A search of crystals of the CdI2 type for a given density

We seek, among 12 crystals of the CdI2 type, a crystal whose density is 4.664 g/cm³ to within 0.400 g/cm³. Each candidate is calculated in turn using MACE-MPA-0 in MACE 0.3.16. The mean atomic mass is already known for each candidate:

```
candidate  mean atomic mass (u)
Co2Ir                    103.36
MgSi2                     26.82
Ti2N                      36.58
CoNi2                     58.77
Al2Co                     37.63
Sn2O                      84.47
Pd2Rh                    105.25
SrSi2                     47.93
CaSi2                     32.08
BaSi2                     64.50
TiTe2                    101.02
Hf2N                     123.66
```

Earlier results for crystals of the CdI2 type show that those with a higher mean atomic mass mostly have a higher density. This guides the choice of the next candidate.

A first calculation, for CoNi2, yields a density of 8.899 g/cm³.

This result is too high. A crystal with a lower mean atomic mass is tried next. That is MgSi2, with a mean atomic mass of 26.82 u. It gives 2.327 g/cm³.

A linear estimate based on the last two runs points to a mean atomic mass of about 38.18 u. Al2Co, at 37.63 u, is the nearest remaining choice and gives 4.622 g/cm³.

The search therefore ends with this crystal.